Here the question is at which pressure the density of TiTaO4 (Cmmm) comes to 7.05 g/cm³ (within 0.02 g/cm³). Calculations with SevenNet-l3i5 in SevenNet provide the answer. Runs are available at 0, 2.5, 5, 7.5 and 10 GPa and at no other settings.

The first run, at 5 GPa, gives 7.24 g/cm³.

The value so far is too high. Since pressure raises the density, the next run moved to 0 GPa, which gave 7.06 g/cm³.

This meets the target of 7.05 g/cm³ within the tolerance, which concludes the search.